The question was at which biaxial strain in the (001) plane the mean nearest-neighbour distance of Mg2Sn2Te3S (Pmmm) would reach 2.931 Å, within 0.002 Å. Calculations with PBEsol in VASP were used to answer it. No settings other than 0, +1.5, +3 and +4.5 % could be used for the runs.

At 0 %, the first calculation yielded 2.918 Å.

Because stretching a crystal usually moves its atoms apart, and the value up to this point was too low, +1.5 % was taken as the next setting. It yielded 2.931 Å. The result was therefore close enough to the target of 2.931 Å, and no further runs were made.